At which share of In replaced by Ga does the bulk modulus of InN (zinc blende) reach 155 GPa, within 2 GPa? This is answered with PBE calculations in VASP 6.6.1. Calculations can be carried out only at the following settings: 0, 25, 50, 75 and 100 %.

At 100 %, the first run gives 170 GPa.

With the first run at the end of the available range and its result too high, all remaining candidates lie on one side. 75 % is tried next and gives 155 GPa. That result lies within the tolerance, so the search stops here after two runs.